Dependence of the volume per atom of HfPtSe4 (P2/m) on biaxial strain in the (100) plane

Target: a volume per atom of 23.994 Å³ for HfPtSe4 (P2/m), to within 0.020 Å³. Variable: biaxial strain in the (100) plane. Calculations: rVV10, the unnamed code. Calculations are available only at -0.5, 0, +0.5 and +1 %.

Starting at 0 %, the value obtained is 24.121 Å³. The result is too high. The next setting, -0.5 %, was taken on the side indicated by the fact that stretching a crystal usually gives it more volume. It gave 24.000 Å³. This is within the tolerance of the target, and the search ends.